For Sr2HfO4 (I4/mmm), which biaxial strain in the (100) plane gives a mean nearest-neighbour distance of 2.193 Å within 0.002 Å? Calculations with MACE-MPA-0 in MACE decide. Restriction: the setting is limited to -1.6, -0.8, 0, +0.8 and +1.6 %.

At 0 %, the first run gives 2.175 Å.

The value is too low. Given that stretching a crystal usually moves its atoms apart, the appropriate next setting is +1.6 %. The run with +1.6 % gives 2.194 Å. That meets the target of 2.193 Å within the tolerance, so no further run is needed.